We search 12 crystals of three elements for a mean nearest-neighbour distance of 2.728 Å, within 0.040 Å. Each candidate is calculated in turn with PBEsol in VASP. The candidates and their known mean atomic mass are listed here.

| candidate | structure | mean atomic mass (u) |
|---|---|---|
| Ni2PCl | P3m1 | 46.0 |
| NiAg2Sn | Pmn2_1 | 98.3 |
| GaAsN2 | P3m1 | 43.2 |
| HfGeO4 | I4_1/amd | 52.5 |
| YInO3 | Pm | 50.3 |
| Ta3VC4 | P2_1/m | 80.2 |
| SrCd2As2 | R-3m | 92.5 |
| Ga3AlAs4 | I-42m | 67.0 |
| SnSiO4 | P2 | 35.1 |
| Ti3SiC2 | P6_3/mmc | 32.6 |
| Mg2ZnO3 | P6_3mc | 27.0 |
| TiCo4Ge | P-6m2 | 59.4 |

The choice is guided by earlier results for crystals of three elements. In these, the mean nearest-neighbour distance is mostly larger where the mean atomic mass is higher.

We start with HfGeO4, which gives 1.808 Å. The result falls short of the target. We move to NiAg2Sn, with a higher mean atomic mass of 98.3 u, and get 2.745 Å. That is within the tolerance, so this crystal is the one sought. The search took two runs.